**Locating a desired band gap among crystals that contain silver**

We sought, among 15 crystals that contain silver, one with a band gap of 2.26 eV, within 0.10 eV. The band gap was calculated for one candidate at a time, using HSEsol in VASP. Prior to these calculations, all structures were relaxed with PBE. The table below lists the known mean atomic mass of each candidate.

```
candidate,structure,mean atomic mass (u)
MgAgN,half-Heusler,48.7
Ag2SeBr6,Fm-3m,86.0
Ag3Bi2SbS6,P-3m1,88.0
Na3Li4AgS4,P-43m,27.7
NaLi2AgS2,P-4m2,34.8
CuAgCl2,P3m1,60.6
Cs2InAgBr6,Fm-3m,96.8
ZrCuAgS3,Cmcm,59.8
Cs2AgSbBr6,Fm-3m,97.5
AgCl,rock salt,71.7
Na6AgAuO4,Cmmm,42.2
ZrCrAgTe4,P2/m,108.8
NaLi4Ag3S4,P-43m,41.9
CuAgHgI4,P222,125.7
K3AgSe2O8,P-3m1,36.5
```

Guided by earlier results for crystals that contain silver, candidates were chosen on the basis that a higher mean atomic mass mostly goes with a smaller band gap among them.

1. Starting with Ag2SeBr6, we obtain a band gap of 2.10 eV.
2. Next, AgCl was chosen for its lower mean atomic mass of 71.7 u, since the previous value was too low. It yields 2.26 eV.

The search among crystals stopped here, with the sought crystal identified after two runs.